The aim is to find the share of Ti replaced by V at which TiCr2 (cubic Laves) has a volume per atom of 12.80 Å³, to within 0.05 Å³. I use MACE-MPA-0 in MACE 0.3.16. Available settings: 0, 37.5, 62.5, 75 and 100 %. Calculations at other settings are not possible.

I start at 0 % and obtain 13.55 Å³. My first run used the setting at one end of the range, and its result came out too high. That leaves only settings on one side, so I ran 62.5 % next, which gives 12.96 Å³. Drawing a straight line through the last two results puts the target near 79 %. At 75 %, the nearest setting, I obtain 12.82 Å³. It matches the target of 12.80 Å³ within the tolerance. Search complete.